## Tuning the band gap of BaZr2SnO6 (Pmm2) by biaxial strain in the (001) plane

The aim is to find the biaxial strain in the (001) plane at which the band gap of BaZr2SnO6 (Pmm2) reaches 3.192 eV, within 0.004 eV. Calculations with r2SCAN in the unnamed code are used to answer this. Because the runs were restricted to -1, -0.5, 0, +0.5 and +1 %, intermediate settings are not considered here.

At 0 %, the initial calculation yields 3.147 eV.

This is below the target, and a single run does not show in which direction to move, so a second run is made at −1 %. It gives 3.192 eV.

This lies within the tolerance, and the search ends.